Finding the strain along [001] under uniaxial stress that gives Si5Ge (Imm2) its target band gap

We want the strain along [001] under uniaxial stress at which the band gap of Si5Ge (Imm2) comes to 1.007 eV, give or take 0.010 eV, and we are finding it with G0W0@PBE in VASP. Before these calculations, we relaxed all structures with PBEsol. Only 0, +1, +2 and +3 % are open to us as settings for the runs.

At 0 %, the starting point, the result is 1.027 eV. A value that is too high from the very end of the range narrows things down to one side. Our next run therefore used +2 %, and it returned 0.915 eV. With the target somewhere between the runs at 0 % and +2 %, we picked +1 %, which lies between them. It comes out at 0.976 eV. Between the neighbouring settings 0 % and +1 % lies the target of 1.007 eV, and neither result lands within the tolerance. The nearest is 0 % at 1.027 eV. For reference, a straight line through both results hits 1.007 eV at about +0.4 %.